## Locating a prescribed maximum zone-centre phonon frequency without LO shift within a set of crystals that contain molybdenum

The search covers 12 crystals that contain molybdenum. The target is a maximum zone-centre phonon frequency without LO shift of 266.31 cm⁻¹ with a tolerance of 10.00 cm⁻¹, and each candidate is calculated singly with MACE-MPA-0 in MACE.

Earlier calculations give the volume per atom of each candidate. The values are listed below.

| candidate | volume per atom (Å³) |
|---|---|
| NbMo4 (I4/mmm) | 16.521 |
| TiMo3 (R-3m) | 15.870 |
| Al7Ir3WMo (P312) | 14.679 |
| TaNb2Co8Mo (R3m) | 12.623 |
| VCrMo2N4 (P-6m2) | 9.297 |
| TiCo4Mo (F-43m) | 12.253 |
| AlRuMo2 (Heusler) | 15.106 |
| NbMo3N4 (P-6m2) | 10.242 |
| MoN (WC type) | 9.922 |
| TiMoH (Cm) | 11.632 |
| MoSiGe (C2/m) | 14.489 |
| CoMo6Se8 (R-3) | 20.265 |

For crystals that contain molybdenum, the maximum zone-centre phonon frequency without LO shift has mostly decreased as the volume per atom increased in earlier results. The choice of the next candidate follows this pattern.

1. The calculation begins with NbMo3N4 and yields 609.01 cm⁻¹.
2. The result is above the target. Moving to a larger volume per atom leads to TaNb2Co8Mo, whose volume per atom is 12.623 Å³. The calculation gives 319.15 cm⁻¹.
3. Since the result is too high, a candidate with a larger volume per atom is chosen. MoSiGe has a volume per atom of 14.489 Å³ and gives 368.72 cm⁻¹.
4. For MoSiGe, the value moved the wrong way. The volume per atom alone does not determine the result. Further candidates are examined. Since the result is too high, a candidate with a larger volume per atom is chosen. AlRuMo2 has a volume per atom of 15.106 Å³ and gives 306.45 cm⁻¹.
5. The target lies below this value. The next crystal should have a larger volume per atom, and TiMo3, at 15.870 Å³, is chosen. Its result is 259.84 cm⁻¹.

This crystal is therefore the one sought, and the search ends.